Screening crystals that contain copper by formation energy

We want to find, among 12 crystals that contain copper, one with a formation energy of -1.05 eV/atom give or take 0.05 eV/atom. Each candidate is calculated in turn using VASP 6.6.1 with PBEsol. Here is the mean nearest-neighbour distance for each candidate, as found in earlier calculations.

\begin{tabular}{lr}
\hline
candidate & mean nearest-neighbour distance (Å) \\
\hline
AlIn2Cu3O6 (C2/m) & 1.896 \\
TiCu4S4 (I-42m) & 2.287 \\
Fe5CuSe6 (P-3m1) & 2.425 \\
CdCu3Se2S2 (P3m1) & 2.292 \\
Cu3AgO2 (R-3m) & 1.887 \\
CaNiCuP2 (I-4m2) & 2.424 \\
MgCu3O4 (P4/mmm) & 2.086 \\
MgCuPI (Pmm2) & 2.416 \\
NiCu3 (P6\_3/mmc) & 2.489 \\
Ti3Ta2CuRh4 (P4mm) & 2.675 \\
Co2CuAg (P-6m2) & 2.521 \\
CuIr (P4/mmm) & 2.623 \\
\hline
\end{tabular}

Previous results for crystals that contain copper show formation energy mostly increasing with mean nearest-neighbour distance, so the candidates are chosen with that in mind.

First up is CaNiCuP2. The calculation gives a formation energy of -0.79 eV/atom. Too high, so we pick a candidate with a smaller mean nearest-neighbour distance. TiCu4S4 has 2.287 Å and gives -0.65 eV/atom. For TiCu4S4, the value went the wrong way despite the rule of thumb. The mean nearest-neighbour distance does not tell the whole story. We need to come down, so we try AlIn2Cu3O6, whose mean nearest-neighbour distance of 1.896 Å is smaller. The calculation gives -1.48 eV/atom. Drawing a straight line through the two latest results, we expect the target near a mean nearest-neighbour distance of 2.099 Å. The closest remaining candidate is MgCu3O4 (2.086 Å), which gives -1.08 eV/atom. This is the crystal we were looking for, and the search ends here.